Sought: the pressure that brings the volume per atom of FeC5O5 (C2/c) to 12.5 Å³, within 0.1 Å³. Each run uses rVV10 in the unnamed code. The available settings are 0, 2, 4 and 6 GPa. No other setting can be run.

Starting at 0 GPa, the result is 15.2 Å³. It is known that pressure lowers the volume per atom. Because the current value is too high, the next run used 4 GPa and obtained 12.7 Å³. Right direction, too small a step. The next run, at 6 GPa, gives 12.1 Å³. No available setting meets the tolerance. The target of 12.5 Å³ falls between the results of the adjacent settings 4 GPa and 6 GPa, with 4 GPa the closer at 12.7 Å³. By linear interpolation the target would be reached at about 4.7 GPa.